We're looking through 9 crystals of three elements for a longitudinal speed of sound of 6.7 km/s, with a tolerance of 0.1 km/s. The longitudinal speed of sound of each candidate is calculated with PBE+D3 in SIESTA as we go. The table below lists the mean nearest-neighbour distance of each candidate, known from earlier calculations.

```
candidate,structure,mean nearest-neighbour distance (Å)
LiBiO3,R-3c,1.959
Li4PH,I4_1/a,1.932
Na6CdBr8,Fm-3m,2.902
Rb4ClF3,Pm-3m,3.022
Cd2HgTe3,P3m1,2.846
RbCaF3,cubic perovskite,2.438
Cd2SeS,R3m,2.570
GaAlSb2,P-4m2,2.684
Cs2GeF6,Fm-3m,2.160
```

Here is what guides the choice: among crystals of three elements, a larger mean nearest-neighbour distance mostly goes with a lower longitudinal speed of sound, going by earlier results. Starting with GaAlSb2, we get a longitudinal speed of sound of 4.5 km/s. The result lies below the target. The next candidate therefore has a smaller mean nearest-neighbour distance, namely LiBiO3 at 1.959 Å, and gives 5.0 km/s. Below the target. Next is Li4PH, whose mean nearest-neighbour distance is smaller at 1.932 Å, giving 6.7 km/s. That matches 6.7 km/s, so the search ends here after three runs.